### Finding the thickness of a film with (11-20) faces at which Cd3HgTe3Se (R3m) reaches a target electron affinity

For Cd3HgTe3Se (R3m), an electron affinity of 3.6 eV is wanted, within 0.1 eV. The thickness of a film with (11-20) faces that gives it is found from PBEsol calculations in Quantum ESPRESSO. The runs are limited to 4.5, 6.8, 9.1 and 11.3 Å.

At 9.1 Å, a first value of 4.1 eV is obtained. This result is too high. To find the direction, a second run is needed. At 4.5 Å, it gives 3.6 eV. With this, the tolerance is met after two runs. No further runs are made.